Searching among crystals of space group R3 for a target elastic constant C33

Which of these 13 crystals of space group R3 has an elastic constant C33 of 100.4 GPa, within 8.0 GPa? To answer that, the candidates were calculated one at a time with SevenNet-0 in SevenNet 0.13.0.

The table below lists the mean nearest-neighbour distance for each candidate, as known from earlier calculations.

```json
[
  {"candidate": "GaAuSn2O6", "mean nearest-neighbour distance (Å)": 2.0760},
  {"candidate": "Al3BiO6", "mean nearest-neighbour distance (Å)": 1.9343},
  {"candidate": "LaFe2BiO6", "mean nearest-neighbour distance (Å)": 2.0850},
  {"candidate": "AlGaO3", "mean nearest-neighbour distance (Å)": 1.8955},
  {"candidate": "TaNbMoP3", "mean nearest-neighbour distance (Å)": 2.5141},
  {"candidate": "Li2TaNbS6", "mean nearest-neighbour distance (Å)": 2.3548},
  {"candidate": "Ti2ZnNiO6", "mean nearest-neighbour distance (Å)": 1.9172},
  {"candidate": "Mg2TiSiO6", "mean nearest-neighbour distance (Å)": 1.8738},
  {"candidate": "Mg2HfSiO6", "mean nearest-neighbour distance (Å)": 1.8989},
  {"candidate": "Mg2ZrSiO6", "mean nearest-neighbour distance (Å)": 1.9003},
  {"candidate": "ScRuBi2O6", "mean nearest-neighbour distance (Å)": 2.1260},
  {"candidate": "AlGaIn2Se6", "mean nearest-neighbour distance (Å)": 2.5946},
  {"candidate": "MgZnSiGeO6", "mean nearest-neighbour distance (Å)": 1.8655}
]
```

The choice is guided by earlier results for crystals of space group R3: in those, a larger mean nearest-neighbour distance mostly came with a lower elastic constant C33.

Starting with Mg2ZrSiO6, the calculated elastic constant C33 is 193.5 GPa. That is too high, so the next candidate should have a larger mean nearest-neighbour distance: ScRuBi2O6, with a mean nearest-neighbour distance of 2.1260 Å. It gives 96.9 GPa. That is close enough to 100.4 GPa, so the search stops with this crystal.